# Which of the crystals that contain tellurium has the required minimum direct gap

Using VASP at the r2SCAN level, we looked for a crystal among 10 crystals that contain tellurium whose minimum direct gap is 0.7 eV, within 0.1 eV, one calculation at a time. The formation energy of each candidate is already known from earlier calculations:

```
candidate      structure  formation energy (eV/atom)
Ca2TeSe              R3m                       −1.81
InGe2SbTe5            Cm                       −0.12
Zn3Cd3Te4S2           Pm                       −0.60
Cs2TeI6            Fm-3m                       −1.11
LaAuTe2             Pnnm                       −1.15
MgPb2TeO6          Fm-3m                       −1.68
Zn5Te4Se              Cm                       −0.61
Zn3Pb3Te5Se         P3m1                       −0.43
CdTe         zinc blende                       −0.56
LaCuTeO           P4/nmm                       −2.12
```

Earlier results for crystals that contain tellurium suggest that the minimum direct gap is mostly smaller where the formation energy is higher, and the search uses this as a guide.

First up is Zn5Te4Se: its minimum direct gap comes out at 1.6 eV.

The value is too high, so the next candidate, InGe2SbTe5, has a higher formation energy (−0.12 eV/atom). It yields 0.5 eV.

Linearly, the target should lie at a formation energy of about −0.21 eV/atom. The nearest remaining crystal is Zn3Pb3Te5Se (−0.43 eV/atom), which gives 0.7 eV.

So this is the one, and the search is complete after three runs.